### Choosing the biaxial strain in the (0001) plane for a wanted minimum optical phonon frequency of NiAs (NiAs type)

The minimum optical phonon frequency of NiAs (NiAs type) should come to 109 cm⁻¹, within 1 cm⁻¹. Runs with PBEsol in VASP search for the biaxial strain in the (0001) plane that gives it. Settings are limited to 0, +0.75, +1.5 and +2.25 %.

First run at 0 %: 114 cm⁻¹.

Because the first run already sits at the end of the available range and its result is too high, the search continues on the one remaining side with +1.5 %, which yields 104 cm⁻¹.

From the last two runs, a straight line points to about +0.75 %. Running at the nearest setting, +0.75 %, gives 108 cm⁻¹.

With this result inside the tolerance, the search is complete.

For reference, here are all runs described above, in the order they were made:

<table>
<tr><th>strain (%)</th><th>min. optical phonon at Γ (cm⁻¹)</th></tr>
<tr><td>0</td><td>114</td></tr>
<tr><td>1.5</td><td>104</td></tr>
<tr><td>0.75</td><td>108</td></tr>
</table>